For InS (Pnnm), the aim is a lattice parameter b of 11.024 Å, within 0.020 Å. The question is what share of S replaced by Se gets there, and PBEsol calculations in GPAW answer it. The search is confined to 0, 12.5, 50, 75 and 100 %, as these are the only settings at which runs can be made.

The search opens at 12.5 %, with a result of 10.705 Å. Too low, then. To learn which way the value moves, a second calculation at 0 % follows, and it yields 10.662 Å. The last step went the wrong way, so the next run is on the other side, at 50 %. It gives 10.826 Å. The last step went the right way but not far enough, so the next run goes further, to 75 %. It gives 10.935 Å. A linear estimate puts the target at about 95 %. With 100 % as the closest available setting, the calculation returns 11.030 Å. This lands close enough to the target of 11.024 Å, and the search stops there.